At which biaxial strain in the (0001) plane does the volume per atom of Au5Sn (R32) reach 18.975 Å³, within 0.010 Å³? PET-OMat-S calculations in UPET are used to find out. The accessible settings are limited to -1.5, -0.75, 0, +0.75 and +1.5 %.

At 0 %, the first calculation yields 18.895 Å³. The current value is too low. It is known that stretching a crystal usually gives it more volume. Accordingly, +1.5 % comes next and yields 19.061 Å³. A straight line through the two latest results crosses the target at roughly +0.72 %. With +0.75 % as the nearest available setting, the run gives 18.979 Å³. The search ends at +0.75 %, which gives 18.979 Å³ and so meets the target.